Target for HfSnSe4 (C2/m): mean nearest-neighbour distance of 2.6907 Å, tolerance 0.0010 Å. The setting varied is biaxial strain in the (100) plane. Calculations use PBE+D3(BJ) in GPAW 26.7.0. Runs are possible only at 0, +1.2, +2.4 and +3.6 %.

At 0 % the result is 2.6730 Å.

Current result: too low. Because stretching a crystal usually moves its atoms apart, +1.2 % is the setting to try next. The run gives 2.6815 Å.

Straight-line estimate: +2.5 %. Next run at +2.4 %, the nearest available, returns 2.6901 Å.

The target is met within tolerance after three runs. No further runs.